A crystal with a chosen ionisation energy among films with (001) faces

This search covers 8 films with (001) faces. The target ionisation energy is 5.5 eV, within 0.1 eV. Candidates are calculated one after the other with PBE in CP2K. The structures used here come from a relaxation with r2SCAN. That step came first.

The candidates and their band gap, as known from earlier calculations, are as follows.

| candidate | crystal structure | film | band gap (eV) |
|---|---|---|---|
| YN(001) | rock salt | 17.2 Å | 0.16 |
| MgC2(001) | I4/mmm | 16.9 Å | 2.06 |
| Ag4WO4(001) | I4/mmm | 9.7 Å | 1.47 |
| Ag2CO3(001) | P2_1/m | 9.8 Å | 1.11 |
| GeO2(001) | P4_12_12 | 10.8 Å | 2.21 |
| Al2Si2O7(001) | C2/c | 8.8 Å | 4.68 |
| GeSnO4(001) | I4_1/a | 10.7 Å | 1.36 |
| Li2TiF6(001) | P4_2/mnm | 9.1 Å | 4.62 |

Earlier results for films with (001) faces show a trend. Those with a larger band gap mostly have a higher ionisation energy. This guides the choice of candidates.

The search starts with Li2TiF6(001). Result: 8.4 eV. This is too high. The next choice is MgC2(001), whose band gap is smaller, at 2.06 eV. It gives 6.9 eV. The last result is too high, so the search moves to a smaller band gap. Ag2CO3(001) (1.11 eV) gives 6.2 eV. A straight line through the last two results puts the target at a band gap of about 0.16 eV. Closest among those left is YN(001) (0.16 eV), which gives 3.2 eV. Result: no match found. The target was 5.5 eV. The search rule and the completed runs place the expected band gap between 0.16 eV and 1.11 eV. None of the remaining candidates falls in that interval. Closest value: 6.2 eV, for Ag2CO3(001).